Calculations with PBEsol in VASP are used to determine the strain along [110] under uniaxial stress at which the density of GaInSb2 (P4/mmm) comes to 6.93 g/cm³, within a tolerance of 0.01 g/cm³. The settings available for the runs are limited to 0, +1, +2 and +3 %.

The search opens with a run at 0 %, and the result is 6.98 g/cm³. The result up to this point is too high. It is known that stretching a crystal usually lowers its density, so the setting has to be shifted accordingly, and with +2 % the calculation gives 6.89 g/cm³. A straight line through the last two runs reaches the target at about +1.1 %. The nearest available setting is +1 %, and there the result is 6.93 g/cm³. This meets the target of 6.93 g/cm³ within the tolerance, and so the search is finished.